We want the strain along [0001] under uniaxial stress at which La2LuY3O9 (P3m1) has a density of 6.82 g/cm³. A tolerance of 0.01 g/cm³ is allowed. The runs use PBEsol in CP2K. The setting is limited to a fixed set. It can take -3.6, -2.4, -1.2 and 0 %, and nothing in between.

Starting at 0 % gives 6.74 g/cm³.

We try -2.4 % next, because the value is too low and stretching a crystal usually lowers its density. The run gives 6.82 g/cm³.

The result lies within the tolerance, so the search is over.